Among 11 crystals with the half-Heusler structure, one is sought whose maximum zone-centre phonon frequency without LO shift equals 174 cm⁻¹ to within 7 cm⁻¹. Candidates are calculated in turn with PBEsol, using GPAW. The mean atomic mass is already known for each candidate and is listed below:

```
candidate  mean atomic mass (u)
CaAuBi                    148.7
LiSnBi                    111.5
CsKSe                      83.7
NbCoSb                     91.2
RuMoSi                     75.0
ZnCuP                      53.3
CaAuP                      89.3
LuNiBi                    147.5
ZrCoAs                     75.0
LiGaSi                     34.9
LiMgHg                     77.3
```

The choice follows a trend seen in earlier results for crystals with the half-Heusler structure, in which a higher mean atomic mass mostly goes with a lower maximum zone-centre phonon frequency without LO shift.

Starting with RuMoSi, one obtains a maximum zone-centre phonon frequency without LO shift of 317 cm⁻¹. The value lies above the target. The search therefore turns to LuNiBi, whose mean atomic mass of 147.5 u is higher, and obtains 184 cm⁻¹. As the result exceeds the target, the next candidate should have a higher mean atomic mass. CaAuBi, with 148.7 u, gives 179 cm⁻¹. Its value lies within the tolerance, and this crystal is accordingly the one that was sought. The search required three runs.